Target: a band gap of 1.2 eV for Zn2AsBr (R3m), within 0.1 eV. Setting varied: thickness of a film with (11-20) faces. Each run is calculated with WC in GPAW 26.7.0. Before these calculations, all structures had been relaxed with LDA. Runs are available only at the following settings: 4, 6.1, 8.1 and 10.1 Å.

Starting at 6.1 Å, the run returns 1.5 eV. The value is above the target, and the direction is not yet known. A second run is made at 10.1 Å, giving 0.8 eV. The target falls between the runs at 6.1 Å and 10.1 Å. The next run, at 8.1 Å, yields 1.2 eV. This value is close enough to the target, and the search stops here.